We search 15 crystals of three elements for one with an effective hole mass of 1.12 mₑ to within 0.04 mₑ. Candidates are calculated one after another using PBE in PySCF. Relaxation of the crystal structures had been carried out earlier, with PBEsol.

The minimum direct gap of each candidate is known from earlier calculations and is listed in the following table.

```
candidate,minimum direct gap (eV)
LaLuO3 (P3m1),4.5
Al8As7P (Pmm2),1.6
Ga3AlN4 (Pm),2.4
AlB3N4 (P-43m),3.6
LiSbSe2 (P3m1),0.3
Sc5InN6 (P2/m),0.5
Al6As5P (P3m1),2.0
Al2SeS (Pmn2_1),1.9
Ca3AsN (Pm-3m),0.6
ScBN2 (P3m1),2.0
Al2SbAs (P-4m2),0.8
Al5AsP4 (I-4),2.0
Ga2AsP (P3m1),0.9
HfPtSi (half-Heusler),2.3
Ca3PH3 (Pm-3m),2.8
```

Earlier results for crystals of three elements show a tendency for the effective hole mass to be larger when the minimum direct gap is larger. This is used to guide the selection.

The search begins with HfPtSi. Its effective hole mass is 0.43 mₑ. The value falls short of the target, so we turn to a larger minimum direct gap and calculate LaLuO3 (4.5 eV), which yields 1.13 mₑ. No further crystals need to be examined, since this one meets the target within the tolerance.